Target: formation energy = -1.7403 eV/atom ± 0.0500 eV/atom. Candidates: 15 crystals that contain zirconium. Method: PET-OMat-S in UPET, one candidate per run.

Earlier calculations give the following values of mean nearest-neighbour distance for the candidates.

<table>
<tr><th>candidate</th><th>structure</th><th>mean nearest-neighbour distance (Å)</th></tr>
<tr><td>ZrHfTi3MoN6</td><td>Cm</td><td>2.13</td></tr>
<tr><td>ZrTi3NbN5</td><td>I4mm</td><td>2.12</td></tr>
<tr><td>ZrRuSb</td><td>P31m</td><td>2.71</td></tr>
<tr><td>Zr2Hf3N5</td><td>I4/mmm</td><td>2.25</td></tr>
<tr><td>ZrCoSi2</td><td>P4/mmm</td><td>2.72</td></tr>
<tr><td>ZrTi2N3</td><td>C2/c</td><td>2.14</td></tr>
<tr><td>Zr4CrN5</td><td>Immm</td><td>2.22</td></tr>
<tr><td>ZrTi2TaSi4</td><td>Pmm2</td><td>2.61</td></tr>
<tr><td>ZrTa2C3</td><td>P2_1/m</td><td>2.25</td></tr>
<tr><td>ZrSi7C8</td><td>P3m1</td><td>1.91</td></tr>
<tr><td>ZrHfAlPt</td><td>F-43m</td><td>2.88</td></tr>
<tr><td>ZrBeSi</td><td>P6_3/mmc</td><td>2.38</td></tr>
<tr><td>Zr2PtSnS8</td><td>C2/c</td><td>2.48</td></tr>
<tr><td>ZrTi4N5</td><td>I4/m</td><td>2.10</td></tr>
<tr><td>Zr2Pb3Se7</td><td>I4/mmm</td><td>2.75</td></tr>
</table>

In earlier results for crystals that contain zirconium, the formation energy mostly rises with the mean nearest-neighbour distance: a larger mean nearest-neighbour distance goes with a higher formation energy. The candidates are chosen accordingly. The first candidate is Zr2PtSnS8, with a formation energy of -0.8954 eV/atom. The result exceeds the target. The next candidate has a smaller mean nearest-neighbour distance: ZrTi4N5 (2.10 Å), giving -1.7517 eV/atom. The tolerance is met, and this crystal is the one looked for. The search took two runs.